Searching among crystals of space group I-42m for a crystal with a chosen band gap

Among 11 crystals of space group I-42m, the aim is to find a crystal with a band gap of 2.21 eV, within 0.09 eV. Each candidate is calculated in turn, using HSE03 in VASP 6.6.1. The structures used here were relaxed beforehand with PBEsol, a separate method from the one used for the properties.

The following table lists the known mean atomic mass of each candidate.

```
candidate   mean atomic mass (u)
Al3GaTe4                    82.6
TiCu4S4                     47.8
K2AlInTe4                   91.3
Cu2ZnSnSe4                  78.4
ZnCu2GeSe4                  72.6
MnIn2PbTe4                 125.3
ZnCu2SiSe4                  67.1
MnIn2SnTe4                 114.2
Zr2HfTiO8                   44.7
AlIn3P4                     61.9
GaIn3Te4                   115.6
```

Among crystals of space group I-42m, earlier results show that those with a higher mean atomic mass mostly have a smaller band gap. This guides the choice of the next candidate. Beginning with Cu2ZnSnSe4, the workflow obtains a band gap of 0.43 eV. The result falls short of the target, so the search moves to Zr2HfTiO8, whose mean atomic mass of 44.7 u is lower. It gives 4.82 eV. A linear estimate based on the last two results points to a mean atomic mass of about 64.7 u, so ZnCu2SiSe4, whose mean atomic mass of 67.1 u is nearest among those left, is calculated next. It gives 1.39 eV. The linear estimate from the last two results is a mean atomic mass of about 61.7 u. Among those left, AlIn3P4 lies closest (61.9 u) and gives 1.92 eV. Since the result lies below the target, a crystal with a lower mean atomic mass is taken next: TiCu4S4, at 47.8 u, which gives 2.21 eV. This crystal is therefore the one the search was looking for, and the search ends after five runs.